The ionisation energy of ZrHfSe2S2 (single layer) should come to 5.87 eV, within 0.01 eV. The question is which biaxial strain in its plane achieves this. Runs with WC in PySCF are used to find out. Before these calculations, the structures had been relaxed with PBE. Settings are fixed in advance. They are -1, 0, +1 and +2 %, and runs are possible at these only.

The first run is at 0 %. It gives 5.97 eV. The value is too high. With only one run, the right direction is unclear. The second run, at +2 %, gives 6.15 eV. The last two runs define a straight line. It meets the target near −1.1 %. The run is made at −1 %, the nearest setting, and gives 5.87 eV. The target is met. The search ends here, after three runs.